Screening crystals of space group Fm-3m by mean nearest-neighbour distance

Here, 12 crystals of space group Fm-3m are candidates. One of them should have a mean nearest-neighbour distance of 2.71 Å, within 0.03 Å. The candidates are calculated one by one with PBEsol, using VASP. For each candidate, the mean atomic mass is known in advance. The values are as follows.

\begin{tabular}{lr}
\hline
candidate & mean atomic mass (u) \\
\hline
Nb3In & 98.4 \\
ZrV3 & 61.0 \\
LaYGa2O6 & 46.3 \\
Ni3Au & 93.3 \\
Ce2AlFeO6 & 45.9 \\
Au3Pb & 199.5 \\
RbKMg2F6 & 28.7 \\
LiW2O6 & 52.3 \\
K2AlTlBr6 & 78.9 \\
Sr6SnPbO2 & 88.4 \\
Cs3AlF6 & 54.0 \\
Rb2HfCl6 & 62.5 \\
\hline
\end{tabular}

The choice is guided by earlier results for crystals of space group Fm-3m. In these, a higher mean atomic mass mostly went with a larger mean nearest-neighbour distance.

A first calculation is made for LaYGa2O6. It gives 2.07 Å. This is too low. So a crystal with a higher mean atomic mass is taken next: Nb3In, with 98.4 u. It gives 2.87 Å. A straight line through the last two results puts the target at a mean atomic mass of about 88.0 u. Of the crystals left, Sr6SnPbO2 comes nearest, with 88.4 u. It gives 2.77 Å. Too high a value is found. Next comes K2AlTlBr6, whose mean atomic mass is lower, at 78.9 u. The result is 2.84 Å. The result for K2AlTlBr6 does not follow the rule of thumb. It is further from the target. More than the mean atomic mass must matter. The search continues. Since the value lies above the target, we choose a lower mean atomic mass and calculate Rb2HfCl6 (62.5 u), which gives 2.69 Å. With this crystal, the search is complete after five runs.